The question is at which pressure the lattice parameter a of GeS (rock salt) comes to 5.2219 Å, within 0.0100 Å. It was answered by calculations with PBEsol using VASP. Only the values 0, 5, 10 and 15 GPa can be sampled in the calculations.

The calculation at 0 GPa, the first of the series, gave 5.3365 Å. The result up to this point was too high. This, together with the fact that pressure usually shortens the lattice parameters, led to 5 GPa being calculated next, and 5.2283 Å was obtained. With this, the target was reached to within the tolerance after two runs in total.